Calculations with CP2K 2026.2, using LDA, are employed to determine the pressure at which the mean nearest-neighbour distance of GaInTeSe2 (R3m) equals 2.682 Å to within 0.002 Å. Calculations are, however, available only at 0, 1, 2 and 3 GPa, so the answer must be drawn from these settings alone.

Starting at 3 GPa, one obtains 2.677 Å.

2 GPa is the setting taken next. The reasoning is straightforward: the value is at present too low, and pressure usually brings the atoms closer together. At 2 GPa the calculation gives 2.685 Å. The available settings do not permit the target to be met. The results for 2 GPa and 3 GPa, which are neighbours, lie on either side of 2.682 Å, yet each misses it by more than the tolerance. 2 GPa gives the closest value, 2.685 Å. A straight line between the two results crosses the target at around 2.4 GPa.